We determine the pressure at which La2TiGaO6 (P4/mmm) has a mean nearest-neighbour distance of 2.09 Å. The tolerance is 0.01 Å. Calculations use CHGNet 0.3.0 as implemented in the chgnet package. Calculations are available only at 0, 5, 10, 15 and 20 GPa.

We begin with 0 GPa, which gives 2.12 Å.

The result to date is too high. The next step follows from the fact that pressure usually brings the atoms closer together. Setting 10 GPa gives 2.09 Å. This agrees with the target within the tolerance, and the search ends.